We want the minimum direct gap of PbO (Pbcm) at 3.169 eV, within 0.030 eV, and need the number of layers that gets us there. Method: HSEsol, program: the unnamed code. The crystal structures were relaxed beforehand with PBE+D3(BJ). The available settings are limited to 1, 2, 3 and 4 layers, and the answer must be sought among these.

At 2 layers the first run comes out at 3.504 eV. That is too high, and one run doesn't show which way to go, so we tried 4 layers next. It gives 3.186 eV. That matches 3.169 eV within the tolerance. Search finished.